### Search over biaxial strain in the (010) plane for a set band gap in GaAlP2 (Cm)

For GaAlP2 (Cm), the question is which biaxial strain in the (010) plane gives a band gap of 1.556 eV, to within 0.020 eV. It is answered with PBE calculations in VASP 6.6.1. Runs can be performed only at 0, +1, +2 and +3 %.

Starting at 0 % gives 1.660 eV. The first run used a setting at one end of the available range, and its value was too high. Only settings on one side therefore remain, and the next is +1 %, which gives 1.546 eV. The result is close enough to the target, and no further runs are needed.